The target is a minimum direct gap of 5.545 eV, within 0.200 eV, among 10 crystals that contain silicon. The minimum direct gap is obtained for one candidate at a time from PBEsol calculations in FLEUR. The calculations were performed on structures relaxed beforehand with HSE06.

For all candidates, the mean atomic mass is available beforehand. The values are as follows.

| candidate | structure | mean atomic mass (u) |
|---|---|---|
| Cd2SiSnP4 | I-4 | 61.94 |
| La2CdSiO6 | R-3 | 51.43 |
| SiO2 | C2/m | 20.03 |
| ZrSiO4 | I4_1/amd | 30.55 |
| Cu2HgSiS4 | I-42m | 60.50 |
| SiSn | P6_3mc | 73.40 |
| SiGe2SnO8 | Immm | 35.00 |
| RuSi | P2_13 | 64.58 |
| Sr2SiO4 | I4/mmm | 38.19 |
| Lu2CdSiO6 | R-3 | 58.64 |

For crystals that contain silicon, earlier results indicate that the minimum direct gap is mostly smaller where the mean atomic mass is higher. The choice of the next candidate follows this.

1. The first crystal calculated is SiSn, with the result 0.310 eV.
2. With the value too low, ZrSiO4 is chosen next for its lower mean atomic mass of 30.55 u. Its result is 4.914 eV.
3. A straight line through the last two results puts the target at a mean atomic mass of about 24.68 u. Of those left, SiO2 (C2/m) comes nearest (20.03 u), and it gives 6.024 eV.

The search ends here without a match. Taken together with the guiding rule, the results so far place the mean atomic mass of the wanted crystal between 20.03 u and 30.55 u, yet none of the untried candidates falls in this interval. The closest result, obtained after three runs, was that of SiO2 (C2/m), at 6.024 eV.